Finding the pressure that gives MgSc2GeO6 (P2_1/c) the wanted effective electron mass

For MgSc2GeO6 (P2_1/c), we search for the pressure that gives an effective electron mass of 1.84 mₑ, within 0.01 mₑ. Each run uses r2SCAN+D3(BJ) in the unnamed code. All structures come from a prior relaxation with r2SCAN. We pick the answer from 0, 5, 10 and 15 GPa, because those are the only settings we can run.

We start at 15 GPa and get 1.97 mₑ. We begin at the edge of the range and get a value that is too high. This leaves one direction open, so we continue with 10 GPa and obtain 1.90 mₑ.

A straight line through the last two points meets the target at roughly 5.7 GPa. At 5 GPa, the nearest setting, we get 1.84 mₑ. This meets the target of 1.84 mₑ within the tolerance, which ends the search after three runs.